Finding the biaxial strain in the (0001) plane that gives Sn4SeS7 (R3m) the band gap we want

Our goal here is a band gap of 0.818 eV for Sn4SeS7 (R3m), within 0.008 eV. We vary the biaxial strain in the (0001) plane and calculate each setting with PBEsol in VASP 6.6.1. We can only run calculations at 0, +1.2, +2.4 and +3.6 %, so those are the settings we have to work with.

We start at +3.6 % and get 0.688 eV. Starting at an end of the range, we get a value that is too low. That leaves one direction to search in. +1.2 % comes next and gives 0.822 eV. That is within the tolerance, so we stop here after two runs. Interpolating between our runs, exactly 0.818 eV lies at about +1.27 %.